Here is how I found the share of O replaced by As at which Ta2O5 (Pmmn) has a lattice parameter b of 13.1312 Å, to within 0.0500 Å. All runs were done with PBEsol in the unnamed plane-wave code. The settings open to us are 0, 2.5, 5 and 10 %, and no other values can be run.

I started at 5 % and got 13.6112 Å. The value was too high. A single run says nothing about the direction, so the second run went to 10 %, where the result was 14.3189 Å. A linear estimate from the last two runs gives roughly 1.6 %, and since 2.5 % is the nearest available setting, I ran that and obtained 13.2458 Å. Going on in the same direction, to 0 %, seemed the natural next step, since the last one had not gone far enough. The result there was 12.9930 Å. The search ended without a match. The target of 13.1312 Å lies between the results for the neighbouring settings 0 % and 2.5 %, but neither comes within the tolerance. 2.5 % is the closer one, giving 13.2458 Å. Interpolating linearly between the two, the target would be reached at about 1.4 %.